# Volume per atom of Sc2Ge2Te5 (P-3m1) as a function of biaxial strain in the (10-10) plane

The aim is to find the biaxial strain in the (10-10) plane at which the volume per atom of Sc2Ge2Te5 (P-3m1) reaches 26.5 Å³, within 0.1 Å³. This is determined by calculations with LDA in CP2K. Runs can be carried out at -1.6, -0.8, 0, +0.8 and +1.6 % only.

Starting at 0 %, the value obtained is 27.1 Å³. With the value too high, the relation that stretching a crystal usually gives it more volume determines the side on which to continue. The run at −1.6 % returns 26.5 Å³. This result is within the tolerance, and the search ends after two runs.